### Band gap across crystals that contain scandium: searching for a target value

Out of 11 crystals that contain scandium, the goal is one with a band gap of 3.946 eV, within 0.100 eV. Candidates are calculated one after another with PBEsol in SIESTA 5.4.2. The crystal structures were relaxed beforehand with LDA, not with the method used for these values. The table below gives the known mean atomic mass of each candidate.

| candidate | mean atomic mass (u) |
|---|---|
| Y2ScInN4 (R-3m) | 49.2 |
| La2ScAlO6 (P4/mmm) | 44.6 |
| Sc2GaPO7 (Cm) | 27.5 |
| ScIn5N6 (P31m) | 58.6 |
| Sc3AuN (Pm-3m) | 69.2 |
| KScO2 (R-3m) | 29.0 |
| LaScO3 (Pnma) | 46.4 |
| ScGa2PO7 (Cm) | 29.8 |
| ScInN2 (P3m1) | 46.9 |
| ScInO3 (R-3) | 41.6 |
| ScIn3O6 (R3) | 48.5 |

Earlier results for crystals that contain scandium show that those with a higher mean atomic mass mostly have a smaller band gap. That is a useful guide when choosing the next candidate.

The calculation for La2ScAlO6, the first candidate, gives 2.852 eV. We are below the target, so I chose ScInO3, which has a lower mean atomic mass (41.6 u). The calculation gives 3.413 eV. To bring the value up, the next candidate needs a lower mean atomic mass. That is ScGa2PO7, with 29.8 u, which gives 4.039 eV. So this crystal is the one, found after three runs.